### Locating the thickness of a film with (0001) faces at which Al3Cu2 (P-3m1) attains a prescribed mean nearest-neighbour distance

We ask what thickness of a film with (0001) faces brings the mean nearest-neighbour distance of Al3Cu2 (P-3m1) to 2.4439 Å, allowing a deviation of 0.0005 Å. The answer is sought through calculations with EAM in LAMMPS. Runs are possible at no settings other than 5, 10, 15 and 20 Å, so the question can be answered only to within the spacing of this set.

We begin at 5 Å, where the calculation gives 2.4539 Å.

The search began at an end of the available settings, where the result proved too high. With every remaining option on the opposite side, the natural next step was 15 Å, and it produced 2.4437 Å. This lies within the tolerance, and the search ends here.